# The pressure at which Hf3SiO8 (P2/m) attains a given band gap

The pressure is sought at which Hf3SiO8 (P2/m) has a band gap of 3.19 eV, within 0.01 eV, using calculations with PBE in CP2K. Structural relaxation had been carried out separately, with PBEsol. Runs could be performed at 0, 4, 8 and 12 GPa and at no other settings.

The search starts at 0 GPa, which gives 2.99 eV. The value from the first run, made at an extreme setting, lies below the target. With the search thus confined to one side, 8 GPa follows and gives 3.10 eV.

Drawn through the last two runs, a straight line meets the target at about 14.5 GPa. The next run is at 12 GPa, the nearest setting, and gives 3.19 eV. This falls within the tolerance, which concludes the search.